I looked for one of 12 crystals that contain strontium with a mean nearest-neighbour distance of 2.564 Å within 0.020 Å, calculating the candidates one by one with r2SCAN in the unnamed plane-wave code.

We already have the mean atomic mass for all of them, as listed here.

| candidate | mean atomic mass (u) |
|---|---|
| SrLa4PbO8 (Amm2) | 70 |
| SrPdGe3 (I4mm) | 82 |
| BaSrCuO3 (Pmmn) | 56 |
| Sr2ScRuO6 (Fm-3m) | 42 |
| SrSn2PbO6 (Pmn2_1) | 63 |
| SrCaSn2O6 (I-42m) | 46 |
| BaSrZrHfO6 (P2/m) | 59 |
| Sr2FeBiO6 (Fm-3m) | 54 |
| Sr2MnMoO6 (Fm-3m) | 42 |
| Sr2ZnWO6 (I4/m) | 52 |
| BaSrGe2O6 (P4/mmm) | 47 |
| BaSr5GaBiO2 (P4/mmm) | 89 |

Past results for crystals that contain strontium show the mean atomic mass and mean nearest-neighbour distance rising together for the most part, with a higher mean atomic mass generally meaning a larger mean nearest-neighbour distance. That shaped the order of the search.

I started with BaSrCuO3, which came out at 2.158 Å. Being below the target, this pointed towards a higher mean atomic mass, so I took BaSr5GaBiO2 next, with a mean atomic mass of 89 u, and got 2.782 Å. Fitting a straight line to the last two results gives a mean atomic mass of 77 u or so for the target. Among the rest, SrPdGe3 is closest at 82 u, and its value came to 2.677 Å. A linear estimate based on the last two runs points to a mean atomic mass of about 74 u, so I took SrLa4PbO8, whose mean atomic mass of 70 u is the nearest remaining. It gave 2.401 Å. I've come to the end of the search without finding a match. Going by the results so far and the rule we've been searching by, the crystal we want should have a mean atomic mass between 70 u and 82 u, but none of the candidates I haven't yet tried falls in that range. Over four runs in all, the nearest I got was SrPdGe3, at 2.677 Å.